## Determination of the strain along [110] under uniaxial stress at which Be2C (antifluorite) attains a prescribed static permittivity

This problem asks for the strain along [110] under uniaxial stress that brings the static permittivity of Be2C (antifluorite) to 15.41, within 0.06. Each run is a PBEsol calculation in VASP 6.6.1. Calculations can be carried out only at the following settings: -1.5, 0, +1.5 and +3 %.

At −1.5 %, the first calculation yields 14.20. The first run, at the extreme setting, gave a value that was too low, which leaves only one direction open. The run at 0 % comes next and yields 14.45.

Since the last step went the right way but fell short, the next run is at +1.5 %. It yields 14.84. A linear estimate from the last two results places the target at about +3.7 %. The closest setting available, +3 %, gives 15.42. This is within the tolerance, and the search ends here.

For reference, all runs are collected in the following table in the sequence in which they were made.

| strain (%) | static relative permittivity |
|---|---|
| −1.5 | 14.20 |
| 0 | 14.45 |
| 1.5 | 14.84 |
| 3 | 15.42 |